## Finding the strain along [001] under uniaxial stress that gives BP (zinc blende) the right volume per atom

The question is which strain along [001] under uniaxial stress gives BP (zinc blende) a volume per atom of 11.49 Å³, within a tolerance of 0.01 Å³. Each step is a calculation with PBEsol, carried out in the unnamed code. Because runs can only be performed at -2.4, -1.6, -0.8 and 0 %, the question comes down to choosing among these settings.

A first calculation at 0 % yields 11.54 Å³. So far the result is too high. Physics offers a guide here: stretching a crystal usually gives it more volume. Following that hint, the next run uses -1.6 % and yields 11.43 Å³. A straight line through the last two runs reaches the target at about -0.73 %. The nearest available setting is -0.8 %, which gives 11.49 Å³. That falls inside the tolerance, which brings the search to a close.